A target density among crystals that contain silicon

Of 9 crystals that contain silicon, one is sought whose density is 7.08 g/cm³, within 0.20 g/cm³. Runs use PBE in the unnamed code, one candidate after another. The candidates, with their known mean atomic mass:

```
candidate      structure  mean atomic mass (u)
ZnHgSiS4             I-4                    60
Si2GeSn2C3            Cm                    50
SiC               P6_3mc                    20
Zr4Pd3PtSiGe3         Pm                    94
NiPtRu3Si5          P4mm                    70
Zn4SiGeO8            I-4                    35
Hf4WSi5             R-3m                   104
SiO2                  P1                    20
Si5Ge               P3m1                    36
```

Earlier results suggest a rule for crystals that contain silicon. Those with a higher mean atomic mass mostly show a higher density, and the next candidate is picked accordingly. The search starts with SiC, whose density comes out at 3.17 g/cm³. Too low. The next candidate should have a higher mean atomic mass, so ZnHgSiS4 (60 u) is tried. It gives 4.28 g/cm³. The result falls short. Choosing a higher mean atomic mass leads to Zr4Pd3PtSiGe3 (94 u), which gives 9.06 g/cm³. A straight line through the two latest results meets the target at a mean atomic mass of about 80 u. NiPtRu3Si5 (70 u) is the nearest still untried, and it gives 9.04 g/cm³. The search ended without a match. The results so far and the rule guiding the search put the mean atomic mass of the wanted crystal between 60 u and 70 u. No untried candidate falls in that range. The closest result was that of NiPtRu3Si5, at 9.04 g/cm³.